Using the unnamed code with r2SCAN+rVV10, I searched for the pressure at which the lattice parameter a of SnTe (Pnma) comes to 11.840 Å, within 0.020 Å. The runs are limited to the following settings: 0, 1, 2, 3 and 4 GPa.

At 0 GPa the result is 12.238 Å. The value so far is too high. Since pressure usually shortens the lattice parameters, the next run goes to 2 GPa, which gives 12.000 Å. A straight line through the last two runs reaches the target at about 3.3 GPa. The nearest available setting is 3 GPa, which gives 11.918 Å. Drawing a straight line through the last two results puts the target near 4.0 GPa. I ran the nearest setting, 4 GPa, and got 11.849 Å. That is within the tolerance, so the search stops here.